Target: a mean nearest-neighbour distance of 2.2246 Å for ZrWN2 (P4/mmm), to within 0.0005 Å. Variable: pressure. Calculations: PET-OMat-S, UPET 0.3.1. Calculations are available only at 0, 1.5, 3 and 4.5 GPa.

The first run, at 0 GPa, gives 2.2322 Å. It is known that pressure usually brings the atoms closer together. As the value so far is too high, the search continued with 1.5 GPa. The result was 2.2285 Å.

A straight line through the last two runs reaches the target at about 3.1 GPa. The nearest available setting is 3 GPa, which gives 2.2249 Å. This meets the target within the tolerance. No further runs were made.